Our task is to find the biaxial strain in the (11-20) plane at which MgCdTeS (R3m) has a strain normal to the plane of -0.754 %, within 0.200 %. We shall do this by running CHGNet 0.3.0 calculations in the chgnet package. You cannot pick any setting you like, though. A run can be carried out at -1, -0.5, +0.5 and +1 % only.

We begin at +1 %, which gives -1.647 %. So far the value is too low. Since a crystal that is stretched in a plane usually gets thinner across it, the next setting to try is -0.5 %, which gives 0.774 %. A linear estimate from the last two runs points to about +0.45 %. The nearest setting we can use is +0.5 %, and it gives -0.812 %. That is close enough to the target of -0.754 %, and we can stop.